Searching crystals of space group I4/mmm for a wanted density

Which of these 12 crystals of space group I4/mmm has a density of 6.736 g/cm³, within 0.400 g/cm³? We calculate the density for one candidate at a time, using LDA in VASP. For every candidate, the mean atomic mass is known in advance:

```
candidate,mean atomic mass (u)
Ir,192.2
YNi2P2,53.6
Sc,45.0
Cd3Pd,110.9
MoGe2,80.4
Ga,69.7
LaPd2,117.2
Li5Os3,75.7
CaPd2As2,80.6
Hf,178.5
Al2Cu,39.2
Nb5Pd3,98.0
```

For crystals of space group I4/mmm, a higher mean atomic mass mostly goes with a higher density, as earlier results show. That helps us decide which candidate to try.

First we calculate Ir and get a density of 22.559 g/cm³.

We are above the target, which points to a lower mean atomic mass. The next candidate is Al2Cu, with a mean atomic mass of 39.2 u, and it gives 4.274 g/cm³.

A straight line through the last two results puts the target at a mean atomic mass of about 59.8 u. Of the crystals left, YNi2P2 comes nearest, with 53.6 u, and it gives 6.688 g/cm³.

This is the one we were after, with the target of 6.736 g/cm³ met, and the search ends after three runs.